Search among crystals of space group P4_2/nmc for a target density

The question was which of 9 crystals of space group P4_2/nmc had a density of 2.462 g/cm³, within 0.100 g/cm³. It was answered by r2SCAN+D3(BJ) calculations in GPAW 26.7.0, one candidate after another.

The table below gives the known mean atomic mass of each candidate.

```
candidate	mean atomic mass (u)
HgI2	151.5
CdI2	122.1
CdCl2	61.1
GeS2	45.6
SiS2	30.7
ZrSe2	83.1
ZnI2	106.4
HgBr2	120.1
ZnCl2	45.4
```

Candidates were chosen using a trend seen in earlier results for crystals of space group P4_2/nmc, where a higher mean atomic mass mostly came with a higher density. The first calculation, for GeS2, gave a density of 3.422 g/cm³. To bring the value down, a lower mean atomic mass was needed. SiS2, with a mean atomic mass of 30.7 u, came next and gave 2.463 g/cm³. With this, the crystal matching 2.462 g/cm³ had been found, after two runs.